Finding the share of Cs replaced by K that gives CsAgO (I4/mmm) a target density

We search for the share of Cs replaced by K that brings the density of CsAgO (I4/mmm) to 5.048 g/cm³ ± 0.060 g/cm³. All runs use LDA in CP2K. Calculations can be done at 0, 25, 50, 75 and 100 % only.

First run: 75 %, giving 4.739 g/cm³. The result falls short of the target. With one point the direction is unknown, so we try 100 %, which gives 4.425 g/cm³. A straight line through the last two runs reaches the target at about 50 %. The nearest available setting is 50 %. It gives 5.040 g/cm³. That is close enough to 5.048 g/cm³. No further runs are needed.